**Searching films that contain zirconium for a wanted work function**

Using r2SCAN in VASP, we calculate the work function of 15 films that contain zirconium one by one until we find a work function of 3.469 eV within 0.060 eV.

From earlier calculations we have the following values of mean nearest-neighbour distance for the candidates.

| candidate | crystal structure | film | mean nearest-neighbour distance (Å) |
|---|---|---|---|
| ZrTiSi2Ge2(100) | C2 | 6.6 Å | 2.5922 |
| ZrC(001) | rock salt | 9.3 Å | 2.2995 |
| ZrTi4N5(001) | Immm | 15.2 Å | 2.0757 |
| ZrNb2CN2(010) | Immm | 4.5 Å | 2.1578 |
| Zr2TaC3(10-10) | P-3m1 | 8.4 Å | 2.1651 |
| Zr2HfTi3N6(100) | C2/m | 14.0 Å | 2.1209 |
| ZrTi2N3(001) | Immm | 9.2 Å | 2.1002 |
| ZrAl3(100) | I4/mmm | 10.0 Å | 2.8207 |
| ZrTiSi4(001) | P2/c | 4.3 Å | 2.4598 |
| Zr2Ti2C3N(11-20) | R-3m | 7.9 Å | 2.1356 |
| ZrAg(110) | P4/nmm | 4.9 Å | 2.8429 |
| Zr2AsN(110) | P4/mmm | 10.1 Å | 2.2995 |
| ZrTa2C3(001) | I4/mmm | 6.8 Å | 2.1998 |
| Zr2N(001) | rutile | 8.2 Å | 2.1708 |
| ZrSiS(100) | P4/nmm | 5.3 Å | 2.5595 |

In earlier work on films that contain zirconium, crystals with a larger mean nearest-neighbour distance mostly had a larger work function. We rely on this trend, within films that contain zirconium, to pick the next candidate.

1. We start with Zr2TaC3(10-10) and obtain 3.580 eV.
2. The value exceeds the target, so ZrTi2N3(001), with a smaller mean nearest-neighbour distance of 2.1002 Å, comes next and gives 3.228 eV.
3. A straight line through the last two results puts the target at a mean nearest-neighbour distance of about 2.1446 Å. Of the crystals left, Zr2Ti2C3N(11-20) comes nearest (2.1356 Å), and it gives 3.481 eV.

This crystal matches the target of 3.469 eV, and the search ends after three runs.